Using GPAW at the PBE level, I search 9 crystals that contain magnesium for an effective hole mass of 0.25 mₑ, with a tolerance of 0.02 mₑ, calculating one candidate at a time. All structures were relaxed with r2SCAN prior to the calculations reported here.

Earlier calculations give the minimum direct gap for each candidate, as summarised below.

| candidate | minimum direct gap (eV) |
|---|---|
| Mg2ZnCd3Te6 (C222) | 1.25 |
| MgGeN2 (R-3m) | 2.95 |
| MgGeO2 (R-3m) | 1.48 |
| Mg3Al2S6 (R3) | 2.93 |
| MgCd2HgS4 (P3m1) | 0.80 |
| Mg4HgTe5 (I-4) | 1.60 |
| Mg3Zn5Te8 (Pm) | 1.51 |
| MgBeCd2S4 (P3m1) | 1.73 |
| Mg3TeSe2 (P6_3mc) | 1.64 |

Earlier results for crystals that contain magnesium show that those with a larger minimum direct gap mostly have a larger effective hole mass. I use this trend to guide the choice of the next candidate.

The first candidate is MgBeCd2S4, for which I obtain 0.52 mₑ.

Since the value is too high, the next candidate should have a smaller minimum direct gap. I take MgGeO2 (1.48 eV), which yields 0.50 mₑ.

Too high. A crystal with a smaller minimum direct gap comes next, namely Mg2ZnCd3Te6 at 1.25 eV, which gives 0.26 mₑ.

This crystal is the one sought, as its value is close enough to 0.25 mₑ to meet the tolerance.